### Films with (010) faces screened for ionisation energy

The task is to find which of 10 films with (010) faces has an ionisation energy of 5.875 eV, within 0.200 eV. The ionisation energy is calculated for one candidate at a time with HSE03 in the unnamed code. The input structures were relaxed with PBEsol prior to this work. Values of band gap for each candidate, from earlier calculations, are listed below.

| candidate | crystal structure | film | band gap (eV) |
|---|---|---|---|
| AlInP2(010) | Pmc2_1 | 13.8 Å | 1.98 |
| NbVO5(010) | Cm | 9.2 Å | 2.87 |
| ZnCdO2(010) | Pmn2_1 | 18.3 Å | 0.64 |
| Sc2TiSiO7(010) | Cm | 8.7 Å | 5.43 |
| SiGeO4(010) | Cmmm | 6.1 Å | 4.09 |
| Pb5Te2Se2S(010) | R3m | 8.8 Å | 1.39 |
| Y2Hf2O7(010) | C2/m | 4.7 Å | 4.24 |
| Y2ScInN4(010) | C2/m | 6.7 Å | 1.60 |
| SnO2(010) | Pbca | 14.5 Å | 2.79 |
| Ta2O5(010) | Cmmm | 13.0 Å | 2.09 |

The selection uses a trend from earlier results for films with (010) faces: where the band gap is larger, the ionisation energy is mostly higher.

For Pb5Te2Se2S(010), the first candidate, the calculated ionisation energy is 4.944 eV. The result falls short of the target. The next candidate has a larger band gap: Ta2O5(010) (2.09 eV), which gives 6.474 eV. A linear estimate from the last two results gives a band gap of roughly 1.82 eV. The closest remaining candidate is AlInP2(010) (1.98 eV), with a result of 5.722 eV. The result matches the target, which identifies this crystal as the one sought and ends the search.